A search among crystals of space group I-4 for a chosen effective hole mass

In this section I look among 15 crystals of space group I-4 for one whose effective hole mass is 0.41 mₑ, to within 0.10 mₑ. Each candidate was calculated in turn with PBEsol, using Quantum ESPRESSO. Earlier calculations provide the band gap of every candidate, and I collect them here.

| candidate | band gap (eV) |
|---|---|
| Ga2HgS4 | 1.6 |
| MgZrHfPbO6 | 3.1 |
| AlGaIn2P4 | 1.4 |
| AlGaAg2S4 | 1.4 |
| Sc2AlGaN4 | 2.7 |
| In2CdSe4 | 0.8 |
| ZnIn2Se4 | 0.9 |
| BPS4 | 2.2 |
| MgZnSi2As4 | 1.1 |
| YAlGa2N4 | 2.0 |
| ZrHfSi2O8 | 4.3 |
| Zn5Te4Se | 1.2 |
| Zr2HfTiO8 | 3.4 |
| LiIn2AgS4 | 1.2 |
| BaWMoPbO8 | 3.4 |

Among crystals of space group I-4, a larger band gap has mostly gone together with a larger effective hole mass in earlier results, and I let this guide my choice.

The search starts with YAlGa2N4. Its effective hole mass is 1.74 mₑ. This is too high, so I turned to a crystal with a smaller band gap: In2CdSe4, whose band gap is 0.8 eV. It gives 0.21 mₑ. A linear estimate from the last two results places the target near a band gap of 1.0 eV. The closest remaining candidate is ZnIn2Se4 (0.9 eV), which gives 0.22 mₑ. As the value is too low, I went on to MgZnSi2As4, whose band gap of 1.1 eV is larger. The calculation gives 0.18 mₑ. The result for MgZnSi2As4 moved away from the target, contrary to the rule of thumb, so the band gap is evidently not all that matters. I continue the search nonetheless. Since the value falls short of the target, the next candidate should have a larger band gap. I chose AlGaIn2P4 (1.4 eV) and obtained 0.22 mₑ. This is too low, so I turned to a crystal with a larger band gap: Ga2HgS4, whose band gap is 1.6 eV. It gives 0.37 mₑ. With this, I have found the crystal sought. The search took six runs.